Choice of biaxial strain in the (001) plane for a target mean nearest-neighbour distance in AlGa3In4PN7 (Pm)

The task in this entry is to find the biaxial strain in the (001) plane at which the mean nearest-neighbour distance of AlGa3In4PN7 (Pm) comes to 2.0440 Å, with a tolerance of 0.0020 Å. I use PET-MAD-S 1.6 in UPET. For this question I am restricted to runs at 0, +1.5, +3 and +4.5 %.

A first calculation at 0 % yields 2.0209 Å. Because stretching a crystal usually moves its atoms apart, a value that is too low tells me which side to search. I choose +1.5 % and obtain 2.0320 Å. Drawing a straight line through the two latest results, I expect the target at roughly +3.1 %. The nearest setting I can use is +3 %. It gives 2.0433 Å. This is within the tolerance, so I stop here.